Out of 10 crystals of three elements, one with a minimum direct gap of 0.6 eV is wanted, within 0.1 eV. The minimum direct gap of each candidate is calculated separately, with PBE in VASP. The crystal structures had been relaxed with PBEsol before these calculations were run. The table below lists the mean atomic mass of each candidate, which is already known.

\begin{tabular}{lrr}
\hline
candidate & structure & mean atomic mass (u) \\
\hline
TiSi2O6 & C222 & 22 \\
ScCuSe2 & I-42d & 67 \\
HfPbO3 & I4/m & 87 \\
K2Na3F5 & I4/mmm & 24 \\
Pb4Se3S & Pmmm & 137 \\
SiGeO4 & P2\_1 & 27 \\
ScTaO4 & C2/m & 48 \\
Cd3Te2Se & Imm2 & 112 \\
Hf3N2O3 & Cmcm & 76 \\
HfTiO4 & P2/c & 48 \\
\hline
\end{tabular}

For crystals of three elements, earlier results indicate that the minimum direct gap is mostly smaller where the mean atomic mass is higher. The choice of candidates follows this trend. Starting with Hf3N2O3, the calculated minimum direct gap is 3.5 eV. That is too high. A candidate with a higher mean atomic mass is needed, so Pb4Se3S (137 u) comes next and gives 0.2 eV. The result is below the target. We therefore move to a crystal with a lower mean atomic mass, namely Cd3Te2Se (112 u), which gives 0.6 eV. The result lies within the tolerance, which makes this the crystal the search set out to find.